Screening crystals that contain platinum for a chosen density

The task: find, among 12 crystals that contain platinum, a crystal whose density is 13.7 g/cm³ within 0.5 g/cm³. We run PBE in VASP, one candidate at a time.

The mean atomic mass of each candidate is already known and listed here.

| candidate | structure | mean atomic mass (u) |
|---|---|---|
| PdPtSe2 | P4/mmm | 114.86 |
| Be4PtGe3 | P-43m | 56.13 |
| PtH | NiAs type | 98.04 |
| HgPt2 | R-3m | 196.92 |
| YPt4 | P-3m1 | 173.85 |
| Fe5Pt | P3m1 | 79.05 |
| NaTi2Pt3 | P-3m1 | 117.33 |
| Ga2PtF6 | Fm-3m | 49.83 |
| MnPt | P4/mmm | 125.01 |
| PtPbS3 | cubic perovskite | 99.69 |
| PtB5 | P-62m | 41.52 |
| PtGe | CsCl type | 133.86 |

In earlier results for crystals that contain platinum, the density was mostly higher where the mean atomic mass was higher. This tells us which candidate to try next. Starting with PtB5, we get 7.8 g/cm³. The result falls short, so we pick PtPbS3, whose mean atomic mass is higher at 99.69 u. We get 7.6 g/cm³. PtPbS3 went the wrong way despite its mean atomic mass. So mean atomic mass alone does not decide it, and the search goes on. Since that is too low, we choose YPt4, with a higher mean atomic mass of 173.85 u, and obtain 16.7 g/cm³. A linear estimate through the last two points suggests a mean atomic mass near 149.40 u. PtGe, with 133.86 u, is the nearest candidate left, and it gives 13.7 g/cm³. That is close enough to 13.7 g/cm³. This crystal is the answer, and the search took four runs.